The strain normal to the plane of MnPdBiSb (P3m1) should come to 0.9 %, within 0.2 %. The question is which biaxial strain in the (0001) plane achieves this, and PBEsol calculations in VASP 6.6.1 settle it. The calculations could be run only at -1.5, -0.75, +0.75 and +1.5 %.

The search begins at +1.5 %, which gives −1.6 %. A known effect guides the next step: a crystal that is stretched in a plane usually gets thinner across it. The value so far is too low. So the search moves to +0.75 %. That run gives −0.8 %. Following a straight line through the last two points leads to about −0.84 %. The nearest setting on offer is −0.75 %, and it yields 0.8 %. This meets the target closely enough, and the search ends.